### The lattice parameter b of AlBN2 (Amm2) as a function of pressure

We seek the pressure that brings the lattice parameter b of AlBN2 (Amm2) to 2.7267 Å. The tolerance is 0.0020 Å. Calculations use MACE-MPA-0+D3(BJ) in MACE. Calculations are available only at 0, 2, 4 and 6 GPa.

A first run at 4 GPa yields 2.7351 Å. So far the value is too high. The next setting is 6 GPa, chosen because pressure usually shortens the lattice parameters. It gives 2.7253 Å. The tolerance is met, and the search ends here. Interpolated, the setting for exactly 2.7267 Å is about 5.71 GPa.